Suppose we need a band gap of 1.22 eV, within 0.10 eV, and have 12 crystals that contain zinc to choose from. Using r2SCAN in VASP, we calculate the band gap of one candidate after another. The table below lists the formation energy of every candidate, taken from earlier calculations.

<table>
<tr><th>candidate</th><th>structure</th><th>formation energy (eV/atom)</th></tr>
<tr><td>ZnWO4</td><td>P2/c</td><td>-2.15</td></tr>
<tr><td>ZnSe</td><td>rock salt</td><td>-0.53</td></tr>
<tr><td>Mg4ZnSnO6</td><td>P-3m1</td><td>-2.35</td></tr>
<tr><td>ZnIn2TeSe3</td><td>Cm</td><td>-0.68</td></tr>
<tr><td>LaZnAuSb2</td><td>P3m1</td><td>-0.70</td></tr>
<tr><td>LuZnCuAs2</td><td>P3m1</td><td>-0.76</td></tr>
<tr><td>Li6ZnS4</td><td>P6_3mc</td><td>-1.38</td></tr>
<tr><td>CaZnHgS3</td><td>P3m1</td><td>-1.02</td></tr>
<tr><td>ZnCd3Se4</td><td>Pc</td><td>-0.77</td></tr>
<tr><td>HfZnN2</td><td>R-3m</td><td>-1.15</td></tr>
<tr><td>SrZn2Sb2</td><td>P-3m1</td><td>-0.60</td></tr>
<tr><td>ZnReN2</td><td>P6_3/mmc</td><td>0.09</td></tr>
</table>

We can use a trend from earlier results: in crystals that contain zinc, a higher formation energy usually comes with a smaller band gap.

The calculation for LaZnAuSb2, the first candidate, gives 0.00 eV.

Too low. We pick a crystal with a lower formation energy, Li6ZnS4 (-1.38 eV/atom), and get 3.51 eV.

From the last two results, a linear estimate gives a formation energy of about -0.94 eV/atom. We take CaZnHgS3, the nearest remaining crystal at -1.02 eV/atom, and get 1.16 eV.

This crystal meets the target within the tolerance, and the search ends after three runs.